Finding the biaxial strain in the (100) plane that gives SnPb4Te5 (C2/m) a chosen volume per atom

The aim here is a volume per atom of 33.309 Å³ for SnPb4Te5 (C2/m), to within 0.030 Å³, by adjusting the biaxial strain in the (100) plane. Each trial is a calculation with PBEsol in VASP 6.6.1. The calculations can only be carried out at a fixed set of settings, namely -0.5, 0, +0.5 and +1 %.

At +0.5 %, the starting point, the result is 33.141 Å³. It is known that stretching a crystal usually gives it more volume. Because the result obtained so far is too low, the next run uses +1 %, and it yields 33.318 Å³. The target of 33.309 Å³ has now been reached closely enough, and the search finishes after two runs.